We look for the share of Si replaced by Sn at which the mean nearest-neighbour distance of SiC (zinc blende) reaches 1.88 Å, within 0.02 Å, and answer this with r2SCAN calculations in VASP. At present the workflow accepts just the settings 0, 25, 50, 75 and 100 %.

The first run, at 25 %, gives 1.94 Å. Too high so far. To learn which way to go, we add a run at 50 %, which gives 1.98 Å. The last step goes the wrong way, so we turn to 0 %, on the other side. It gives 1.89 Å. This falls within the tolerance, which completes the search in three runs.